Data for crystals of space group P4mm: locating a given band gap

Calculations with HSE06 in the unnamed plane-wave code are used to find, among 8 crystals of space group P4mm, one whose band gap is 3.01 eV within 0.10 eV. Candidates are taken one at a time. Previous calculations give the volume per atom for each of the candidates. These values are set out in the table that follows.

| candidate | volume per atom (Å³) |
|---|---|
| BaTiO3 | 12.90 |
| TiPbS3 | 24.67 |
| TiPbSe3 | 28.61 |
| KNbO3 | 12.96 |
| BaTiSe3 | 25.86 |
| BaTiS3 | 22.40 |
| RbNbO3 | 16.54 |
| PbTiO3 | 13.58 |

Earlier results for crystals of space group P4mm show that those with a larger volume per atom mostly have a smaller band gap. This trend, which holds for crystals of space group P4mm, guides the choice of candidates.

Beginning with BaTiSe3, the result is 0.00 eV.

That falls short, so the next candidate is BaTiO3, with a smaller volume per atom of 12.90 Å³. The calculation gives 3.37 eV.

The last two results, taken on a straight line, point to a volume per atom of about 14.28 Å³. Of those still untried, PbTiO3 (13.58 Å³) lies closest, and it gives 3.21 eV.

This is too high, so the next candidate has a larger volume per atom: RbNbO3, with 16.54 Å³. It gives 3.10 eV.

The crystal sought has therefore been found, after four runs.